The target is a change in volume per atom of −6.5 % for NaAuRe2O8 (I-4), with a tolerance of 0.3 %. The setting to be varied is the pressure. All runs use PET-OMAD-S in UPET. The choice of setting is limited. A run can be made at 1.5, 3, 4.5 and 6 GPa only.

At 4.5 GPa, the starting point, the value is −8.6 %. The value is below the target. The direction to move is not yet known, so we try 6 GPa. The result is −10.5 %.

On a linear estimate, the target lies at about 2.8 GPa. The nearest setting we can use is 3 GPa. There the value is −6.4 %. That value falls within the tolerance, and the search stops here.